## Screening crystals of three elements for a target minimum direct gap

We search 12 crystals of three elements for one with a minimum direct gap of 2.6 eV. A deviation of up to 0.1 eV is accepted. Each candidate is calculated in turn with LDA in Quantum ESPRESSO 7.5. The volume per atom of every candidate is known from earlier calculations. It is shown below.

| candidate | volume per atom (Å³) |
|---|---|
| K5SeCl3 (P-62m) | 40.3 |
| MgGeN2 (Pna2_1) | 11.5 |
| CsNbO3 (cubic perovskite) | 13.4 |
| LaPtSb (half-Heusler) | 25.2 |
| ZnCd3S4 (P-43m) | 22.5 |
| MgGeN2 (I-42d) | 11.5 |
| TaInO4 (P2/c) | 11.7 |
| HfPtGe (half-Heusler) | 18.6 |
| Si3SnC4 (P3m1) | 11.4 |
| Cu2BrCl (R-3m) | 16.2 |
| SrAu2Se4 (I4_1/a) | 24.2 |
| Pb2TeSe (R-3m) | 29.8 |

Within crystals of three elements, crystals with a larger volume per atom mostly show a smaller minimum direct gap. This comes from earlier results. It guides which candidate we try.

The first candidate is CsNbO3. Its minimum direct gap comes out at 1.3 eV. The result is too low. The search moves to a smaller volume per atom. The next candidate is Si3SnC4, at 11.4 Å³. It yields 2.6 eV. This is within the tolerance of the target. This crystal is the one we were looking for.